**Tuning the lattice parameter a of TaB2 (P6/mmm) by share of Ta replaced by V**

Using VASP and PBEsol, a series of runs was performed on TaB2 (P6/mmm) to locate the share of Ta replaced by V at which its lattice parameter a equals 3.0248 Å within 0.0050 Å. Results can be obtained at 0, 33.3, 66.7 and 100 %, but not at intermediate or further settings.

The value obtained at 33.3 %, the starting point, is 3.0553 Å.

The result lies too high, and one run alone does not indicate the direction of change. A second calculation at 66.7 % yields 3.0225 Å. This meets the target: at 66.7 % the value is 3.0225 Å.